Which of 11 crystals of space group P6_3mc has a maximum zone-centre phonon frequency without LO shift of 640 cm⁻¹, within 30 cm⁻¹? We calculate the maximum zone-centre phonon frequency without LO shift with PBEsol in Quantum ESPRESSO, one candidate at a time. Earlier calculations give the bulk modulus for every candidate, as shown in the following table.

```
candidate  bulk modulus (GPa)
NaSnAs                     30
Sc2SeSO                    95
ZnHgSe2                    56
MgHgTe2                    39
TiSiC2                    187
VInC2                     147
LiRuN                     107
VAlC2                     166
TiSi2C3                   199
ZnS                        79
SnC                       136
```

Among crystals of space group P6_3mc, earlier results show that the maximum zone-centre phonon frequency without LO shift is mostly higher when the bulk modulus is higher. This guides our choice of candidate.

First up is TiSiC2, for which we obtain 794 cm⁻¹.

To bring the value down toward the target, we try VInC2, with a lower bulk modulus of 147 GPa. The result is 876 cm⁻¹.

The result for VInC2 moved away from the target, against the rule of thumb. So the bulk modulus is not all that counts, and we go on with the search. To bring the value down toward the target, we try Sc2SeSO, with a lower bulk modulus of 95 GPa. The result is 422 cm⁻¹.

From a linear estimate through the last two points, the target lay near a bulk modulus of 120 GPa. The nearest candidate left was LiRuN, with 107 GPa. Its result was 653 cm⁻¹.

This lies within the tolerance, so the search ends with this crystal.